For MgW (Cmmm), the question was which biaxial strain in the (001) plane would bring the volume per atom to 17.58 Å³, within 0.04 Å³. Runs with PBE in CP2K were made to settle it. Only -1.5, -0.75, 0, +0.75 and +1.5 % were open to calculation, so the answer had to be chosen from among these values.

At 0 %, the first calculation gave 17.18 Å³. The result so far was too low. Since stretching a crystal usually gives it more volume, the next run used +1.5 %, which gave 17.58 Å³. This fell within the tolerance, so the search was complete after two runs.